The strain normal to the plane of Sr2NbRuO6 (I4/m) is to be brought to 1.12 %, within 0.20 %, by choosing the biaxial strain in the (001) plane. Calculations use MACE-MPA-0 in MACE 0.3.16. Only the settings -1.6, -0.8, +0.8 and +1.6 % are available for calculation.

The first run, at +0.8 %, gives -0.76 %. The search has so far given a value that is too low. We used the fact that a crystal that is stretched in a plane usually gets thinner across it to choose the next setting. That setting is -1.6 %. The result is 1.56 %. Drawing a straight line through the last two runs gives about -1.14 %. At -0.8 %, the nearest available setting, the result is 0.76 %. No available setting meets the target of 1.12 % within the tolerance. The target falls between the results for -1.6 % and -0.8 %, which are adjacent settings. Of these two, -0.8 % comes closest, with 0.76 %. Linear interpolation places the target at about -1.16 %.

The following table gives every run described above, in the order of execution.

```
strain (%)	normal strain (%)
0.8	-0.76
-1.6	1.56
-0.8	0.76
```